Calculations in UPET 0.3.1 with PET-OMat-S are used here. They should find the strain along [0001] under uniaxial stress at which Al8BC5 (R-3m) reaches a mean nearest-neighbour distance of 2.001 Å, within 0.001 Å. Only a limited set of settings is available. It consists of -1.6, -0.8, 0, +0.8 and +1.6 %.

The search begins at 0 %, with a result of 1.990 Å. Here the result is too low. It is known that stretching a crystal usually moves its atoms apart. Following this, we try +1.6 %. It yields 2.001 Å. The result matches 2.001 Å within the tolerance. We stop here.